**Determination of the strain along [100] under uniaxial stress yielding a specified density for Si3SnO8 (Cmmm)**

The question is at which strain along [100] under uniaxial stress the density of Si3SnO8 (Cmmm) comes to 5.02 g/cm³, within 0.01 g/cm³. It was answered by calculations with PBEsol using CP2K. Runs are restricted to the settings -1.2, 0, +1.2 and +2.4 %.

The calculation at 0 %, the first of the series, gave 5.06 g/cm³. The result up to this point was too high. This, together with the fact that stretching a crystal usually lowers its density, led to +1.2 % being calculated next, and 5.02 g/cm³ was obtained. The value agrees with the target of 5.02 g/cm³ within the tolerance, and the search was therefore stopped after two runs.